Target: a mean nearest-neighbour distance of 1.978 Å for AlGaInN3 (P3m1), within 0.001 Å. To get there, the strain along [0001] under uniaxial stress is changed and each run is calculated in VASP 6.6.1 with PBEsol. We can set up runs at 0, +1.2, +2.4 and +3.6 % and at no other setting.

At 0 % the result is 1.963 Å. Stretching a crystal usually moves its atoms apart. With the value too low, that points to +1.2 % as the next setting. Result: 1.971 Å.

Drawing a straight line through the two latest results points to roughly +2.2 %. At +2.4 %, the nearest setting, the value is 1.978 Å. Target reached, and the search ends after three runs.